Search for K2PtC2 (P-3m1): at what share of C replaced by B is the distance to the site's neighbours equal to 1.407 Å, within 0.002 Å? Each run is an r2SCAN calculation in VASP. Runs are available only at 0, 8.33, 16.67 and 25 %.

Starting at 8.33 % gives 1.402 Å.

This is below the target. To find the direction, a second run is made at 16.67 %. It gives 1.410 Å.

No available setting hits 1.407 Å. Between 8.33 % and 16.67 % the result crosses the target, but both ends fall outside the tolerance. Nearest: 16.67 %, 1.410 Å. Straight-line estimate: about 13.5 %.